This search looks for the pressure at which CS2 (rutile) reaches a minimum optical phonon frequency of 59.1 cm⁻¹, within 2.0 cm⁻¹. I ran the calculations with HSE06+D3 in VASP 6.6.1. My runs are restricted to a fixed set of settings, namely 0, 0.5, 1 and 2 GPa.

I started at 2 GPa and obtained 63.3 cm⁻¹. I started at the end of the available range and got a value that was too high. That leaves only the settings on one side, and I continued with 0.5 GPa, which gave 46.8 cm⁻¹. The results at 0.5 GPa and 2 GPa enclose the target. A run at 1 GPa gave 53.4 cm⁻¹. I found no setting that gives 59.1 cm⁻¹ within the tolerance. The settings 1 GPa and 2 GPa are adjacent, and their results lie on either side of the target without reaching it. Of the two, 2 GPa comes closest with 63.3 cm⁻¹. Interpolating linearly, the target would be reached at about 1.58 GPa.